Setting the pressure to match a wanted mean nearest-neighbour distance for ThBi2 (P4/nmm)

We want to find the pressure at which ThBi2 (P4/nmm) has a mean nearest-neighbour distance of 3.2556 Å, give or take 0.0030 Å. The runs use r2SCAN in the unnamed code. Only the following settings are available for runs: 0, 1, 2 and 4 GPa.

Our first setting is 1 GPa, which gives 3.2638 Å.

We know that pressure usually brings the atoms closer together. With the current value too high, the workflow steps to 4 GPa and obtains 3.2268 Å.

A straight line through the last two runs reaches the target at about 1.7 GPa. The nearest available setting is 2 GPa, which gives 3.2508 Å.

Neither 1 GPa nor 2 GPa gives a result within the tolerance, although the target 3.2556 Å lies between them and no setting sits in between. We report 2 GPa as the closest, with 3.2508 Å. Drawing a straight line between the two results suggests the target would be reached near 1.6 GPa.

The table below lists every run described above, in the order they were carried out.

```
pressure (GPa)  mean nearest-neighbour distance (Å)
1                                            3.2638
4                                            3.2268
2                                            3.2508
```